Using PBE in VASP, we search for the biaxial strain in the (001) plane at which IrMoO5 (Amm2) has a density of 6.359 g/cm³, to within 0.030 g/cm³. Calculations are available only at -1.5, 0, +1.5 and +3 %.

The first run, at +3 %, gives 6.260 g/cm³. The value so far is too low. Since stretching a crystal usually lowers its density, the next run used 0 %, which gave 6.568 g/cm³. Drawing a straight line through the last two results gives about +2.0 % for the target. At +1.5 %, the nearest setting available, the result is 6.413 g/cm³. Between +1.5 % and +3 %, two adjacent settings, the result passes through 6.359 g/cm³ without either run falling within the tolerance. The search thus ends without a match. The nearest result, 6.413 g/cm³, belongs to +1.5 %, and interpolation places the target at about +2.0 %.